At which biaxial strain in the (0001) plane does the density of Y2MgTe4 (P-6m2) reach 4.109 g/cm³, within 0.009 g/cm³? Calculations with revPBE in GPAW answer this. We can compute results at -1, 0, +1 and +2 %, and at no other setting.

At 0 %, the first run yields 4.055 g/cm³. A value that is too low calls for a change of setting. Since stretching a crystal usually lowers its density, the change went toward -1 %. This gave 4.109 g/cm³. This matches the target within the tolerance, so the search ends after two runs.